A crystal with a minimum direct gap of 2.66 eV, to within 0.05 eV, is to be found among 13 crystals that contain copper. Each candidate is calculated in turn with r2SCAN in the unnamed plane-wave code.

The following table gives the known mean atomic mass of each candidate.

| candidate | structure | mean atomic mass (u) |
|---|---|---|
| Cs2CuAuO2 | C2/m | 93.06 |
| CdCuAgSiS4 | I-4 | 55.02 |
| Na12CuAgHg2O8 | Amm2 | 40.69 |
| AlGaCu2O4 | P-3m1 | 35.97 |
| ScGa2Cu3O6 | C2/m | 39.25 |
| AlIn2Cu3O6 | C2/m | 45.27 |
| CsCu3S2 | C2/m | 64.61 |
| AlCuSe2 | P6_3/mmc | 62.12 |
| CuAuRe2O8 | I-4 | 63.41 |
| Na12CuAgAu2O8 | Amm2 | 40.38 |
| CdCuAgSiTe4 | I-4 | 102.79 |
| CaCu2SnSe3S | Cm | 69.36 |
| Cs2AlCuBr6 | Fm-3m | 83.58 |

For crystals that contain copper, earlier results indicate that the minimum direct gap mostly falls as the mean atomic mass rises. Candidates were therefore chosen on this basis.

For the first candidate, CdCuAgSiS4, a value of 1.27 eV is found. With the result too low, AlGaCu2O4 is taken next, as its mean atomic mass of 35.97 u is lower. It gives 2.65 eV. The target of 2.66 eV is matched within the tolerance by this crystal, and the search was closed after two runs.